The goal is a mean nearest-neighbour distance of 2.2663 Å, within 0.0006 Å, for NiSi (Pnma). The setting to adjust is the biaxial strain in the (001) plane, and each run uses PBEsol in VASP 6.6.1. Runs can only be set up at the following settings: -1.5, -1, -0.5 and 0 %.

A first calculation at -1.5 % yields 2.2537 Å. So far the result is too low, and it is known that stretching a crystal usually moves its atoms apart. The search therefore continues with -0.5 % and obtains 2.2618 Å. A straight line through the last two runs reaches the target at about +0.06 %. The nearest available setting is 0 %, which gives 2.2660 Å. The target of 2.2663 Å is now met within the tolerance, and the search is complete.